### A screen of crystals that contain platinum by density of states near the Fermi level

The target is a density of states near the Fermi level of 0.376 states/eV per atom, within 0.040 states/eV per atom. There are 11 crystals that contain platinum to choose from. Candidates are calculated one by one, using WC in SIESTA. The mean nearest-neighbour distance of every candidate is known from earlier calculations. Here they are.

```
candidate             mean nearest-neighbour distance (Å)
CuPtSn2 (P-3m1)                                      2.67
PtTe (P4_2/mmc)                                      2.61
TaPt (CsCl type)                                     2.78
CoPt3B4 (Pm)                                         2.01
YGaPt (P-62m)                                        2.76
AgPt3 (I4/mmm)                                       2.80
CoPt (P4/mmm)                                        2.63
PtRu4 (I4/mmm)                                       2.62
Cu2Pt (antifluorite)                                 2.48
GaPt2Sb (Pmn2_1)                                     2.60
PtRu (P4/mmm)                                        2.71
```

Among crystals that contain platinum, a larger mean nearest-neighbour distance mostly goes with a higher density of states near the Fermi level. Earlier results show this. We use it to pick the next candidate.

YGaPt is calculated first. The result is 0.672 states/eV per atom. This lies above the target. A smaller mean nearest-neighbour distance should help. PtRu4 is taken next, with a mean nearest-neighbour distance of 2.62 Å. The result is 0.952 states/eV per atom. This step went the wrong way. PtRu4 was chosen for its mean nearest-neighbour distance, but the result moved away. The mean nearest-neighbour distance alone does not decide. The search continues. Since the value exceeded the target, the next candidate was chosen with a smaller mean nearest-neighbour distance. The calculation for Cu2Pt (2.48 Å) yielded 0.386 states/eV per atom. The value lies within the tolerance. The crystal we wanted has been found.